### Which of the crystals of two elements has the wanted bulk modulus

Which of 11 crystals of two elements has a bulk modulus of 116.3 GPa, within 5.0 GPa? The bulk modulus is calculated with SevenNet-0 in SevenNet, one candidate at a time.

The volume per atom of every candidate has been calculated before. These values appear in the table.

| candidate | structure | volume per atom (Å³) |
|---|---|---|
| Ba4Sb3 | I-43d | 42.4 |
| Fe13Sn3 | Pm-3m | 13.3 |
| ReMo3 | Pm-3n | 15.8 |
| Sn3N4 | P6_3/m | 17.4 |
| NiAs2 | Pa-3 | 16.2 |
| SiO2 | P3_221 | 13.4 |
| PdSb3 | Im-3 | 27.0 |
| GaSb | zinc blende | 30.0 |
| ScPd3 | Cu3Au type | 16.2 |
| CoCu3 | Cmmm | 11.6 |
| TiPd | P4/mmm | 15.8 |

For crystals of two elements, volume per atom and bulk modulus mostly move in opposite directions in earlier results. A larger volume per atom thus points to a lower bulk modulus. This rule is limited to crystals of two elements. GaSb is calculated first and gives 41.2 GPa. Since the result is too low, the next choice is Sn3N4, with a smaller volume per atom of 17.4 Å³. The calculation gives 102.7 GPa. The last two results, joined by a straight line, suggest a volume per atom of about 14.6 Å³. Next is SiO2, whose volume per atom of 13.4 Å³ comes nearest. It gives 34.5 GPa. The result for SiO2 moved away from the target, against the rule of thumb. So the volume per atom is not all that counts. The search continues. Since the result is too low, the next choice is CoCu3, with a smaller volume per atom of 11.6 Å³. The calculation gives 147.0 GPa. Above target. We move to a larger volume per atom and calculate Fe13Sn3, at 13.3 Å³. This gives 113.7 GPa. This is within the tolerance. The search is complete.